Search among crystals of space group P6mm for a target elastic constant C12

Target: an elastic constant C12 of 37.5 GPa (within 2.0 GPa) among 8 crystals of space group P6mm. Candidates are calculated one at a time with PET-OMat-S using UPET 0.3.1.

Earlier calculations provide the formation energy for all candidates, as shown here.

```
candidate,formation energy (eV/atom)
ZrCo6SiGe5,-0.361
YHf3Mn3Ge6,-0.297
HfCo6SiGe5,-0.334
YV3Mn3Ge6,-0.396
YTa3Mn3Ge6,-0.282
VCo6Si3Ge3,-0.323
TiCo6Si3Ge3,-0.410
Sr2Zn5Ag5,-0.224
```

In earlier results for crystals of space group P6mm, those whose formation energy is higher mostly have a lower elastic constant C12. The selection follows this rule, restricted to crystals of space group P6mm.

First candidate: VCo6Si3Ge3, giving 99.7 GPa.

Too high: the search moves to a higher formation energy, choosing Sr2Zn5Ag5 (-0.224 eV/atom). The result is 36.9 GPa.

The search stops here, since this crystal meets the target. Total: two runs.